The question addressed here is what biaxial strain in the (100) plane gives Cu6SbAsS8 (Pm) a density of states near the Fermi level of 0.366 states/eV per atom, within 0.004 states/eV per atom. It is answered by a sequence of PBE calculations in VASP. Calculations are available only at the following settings: -2.4, -1.2, 0, +1.2 and +2.4 %.

The first run, at 0 %, gives 0.308 states/eV per atom. The value is too low, and one run alone does not indicate how the setting should change. A second calculation at +1.2 % yields 0.333 states/eV per atom. From the last two runs, a linear estimate puts the target at about +2.8 %. Of the settings available, +2.4 % lies closest, and there the result is 0.367 states/eV per atom. The result is within the tolerance, so no further run is needed. In total, three runs were made.